For Si3GeSnC3 (P3m1), the pressure was varied to bring the density to 4.95 g/cm³, within 0.02 g/cm³. Each run was an r2SCAN calculation in VASP. The only settings at which runs could be carried out were 0, 3, 6, 9 and 12 GPa.

At 0 GPa, the first calculation gave 4.59 g/cm³. At this point the value was too low. From physics, pressure raises the density. Following this, 3 GPa was run next and gave 4.68 g/cm³. A linear estimate from the last two runs put the target at about 12.0 GPa. The closest setting available was 12 GPa, and the run there gave 4.95 g/cm³. The result was within the tolerance, and the search ended here after three runs.